Calculations with HSE06@PBE in GPAW were run to find the strain along [100] under uniaxial stress that brought the band gap of OsSb2 (Pnnm) to 0.668 eV within 0.006 eV. The crystal structures had been relaxed with r2SCAN beforehand. No runs could be made outside the settings -2, -1, 0, +1 and +2 %.

Run one was done at 0 % and gave 0.700 eV. The first value was above the target. A probe at +2 % was made next and yielded 0.642 eV.

By linear estimate from the two latest runs, the target lay near +1.1 %. The next run used +1 % and gave 0.670 eV. The tolerance was met, and the search ended here.